# Choosing among crystals that contain niobium to match a set density of states near the Fermi level

We want to find, among 9 crystals that contain niobium, one with a density of states near the Fermi level of 0.425 states/eV per atom, give or take 0.010 states/eV per atom. Candidates are calculated one after another with PBE in VASP. The mean nearest-neighbour distance of each candidate is already known from earlier calculations and is listed below.

```
candidate	structure	mean nearest-neighbour distance (Å)
NbInGeC	R3m	2.3094
TaNb2VC4	R3m	2.1927
Nb2Mo3	C2/m	2.7593
NbAlC2	R-3m	2.1865
HfNbVSi6	P2	2.5534
TiNbCoRu	P4mm	2.6364
Nb3VB4	Pm	2.1070
ZrHfNbN3	P3m1	2.2377
NbW2Mo2	C2/m	2.7399
```

For crystals that contain niobium, previous results suggest that the density of states near the Fermi level is usually higher when the mean nearest-neighbour distance is larger. This steers the search. The first candidate is TiNbCoRu, and its density of states near the Fermi level comes out as 0.724 states/eV per atom. This is above the target, so we move to a crystal with a smaller mean nearest-neighbour distance, namely Nb3VB4 (2.1070 Å), which gives 0.251 states/eV per atom. The linear estimate from the last two results is a mean nearest-neighbour distance of about 2.3017 Å. The closest remaining candidate is NbInGeC, at 2.3094 Å, which gives 0.456 states/eV per atom. From a straight line through the last two results, the mean nearest-neighbour distance we want is about 2.2788 Å. The nearest remaining candidate is ZrHfNbN3 (2.2377 Å), giving 0.368 states/eV per atom. Outcome: no match. The mean nearest-neighbour distance being sought should lie between 2.2377 Å and 2.3094 Å, judging by the results and the rule behind the search, yet no untried candidate has a mean nearest-neighbour distance in that interval. The best we managed was 0.456 states/eV per atom, for NbInGeC.